The target was a transverse strain of 0.170 % for MnMo (Cmmm), with a tolerance of 0.040 %, and the setting to find was the strain along [100] under uniaxial stress. All runs used PBEsol in VASP. The set of settings open to calculation was -1, -0.5, +0.5 and +1 %, and nothing else.

The first run, at -1 %, gave 0.369 %. The result so far was too high, and a crystal that is stretched in one direction usually shrinks across it. That pointed to +0.5 % as the next setting, which gave -0.186 %. A straight line through the last two runs reached the target at about -0.46 %. The nearest available setting was -0.5 %, which gave 0.184 %. Since that was close enough to 0.170 %, no further runs were needed.